Finding a crystal with a chosen bulk modulus among crystals that contain nitrogen

Which of 11 crystals that contain nitrogen has a bulk modulus of 57.63 GPa, within 8.00 GPa? The bulk modulus is calculated with GFN1-xTB in tblite 0.8.0, one candidate at a time.

From earlier calculations, the candidates have the following values of mean nearest-neighbour distance.

| candidate | structure | mean nearest-neighbour distance (Å) |
|---|---|---|
| ZrSi5N8 | I-4 | 1.78 |
| AlIn3P3N | P3m1 | 2.39 |
| B6PN5 | R3 | 1.62 |
| ZrTi5C2N2 | C2 | 2.05 |
| Si5PbN8 | Pm | 1.78 |
| Ga6As5N | P3m1 | 2.38 |
| Al4As2PN | R3m | 2.24 |
| AlGa7As6N2 | R3 | 2.22 |
| B3PN2 | Imm2 | 1.65 |
| HfSi4GeN8 | F-43m | 1.93 |
| Al4Ga2As4PN | C222 | 2.27 |

For crystals that contain nitrogen, previous results indicate that the bulk modulus is mostly lower where the mean nearest-neighbour distance is larger. Candidates are chosen accordingly.

The search begins with ZrSi5N8. Its bulk modulus is calculated as 194.29 GPa. Since the result is too high, Al4As2PN is chosen next for its larger mean nearest-neighbour distance of 2.24 Å. The result is 72.20 GPa. The last two results, joined by a straight line, point to a mean nearest-neighbour distance near 2.29 Å. The closest remaining candidate, Al4Ga2As4PN (2.27 Å), gives 67.06 GPa. As the value is above the target, Ga6As5N is tried next, having a larger mean nearest-neighbour distance (2.38 Å). It yields 60.92 GPa. The crystal therefore meets the requirement, and the search stops after four runs.